Finding the right strain along [1-100] under uniaxial stress for the mean nearest-neighbour distance of NaLiTa2O6 (R3)

You wanted to know what strain along [1-100] under uniaxial stress brings the mean nearest-neighbour distance of NaLiTa2O6 (R3) to 1.9919 Å, give or take 0.0010 Å. I ran PBEsol calculations in VASP to find out. The set-up only allows runs at -3, -1.5, 0, +1.5 and +3 %, so I can't check any intermediate values.

I started at -1.5 %, which gave 1.9812 Å. Because stretching a crystal usually moves its atoms apart, a value that is too low tells you which side of the range to search. I therefore went to 0 % and got 1.9917 Å. That falls within the tolerance, so no further runs were needed.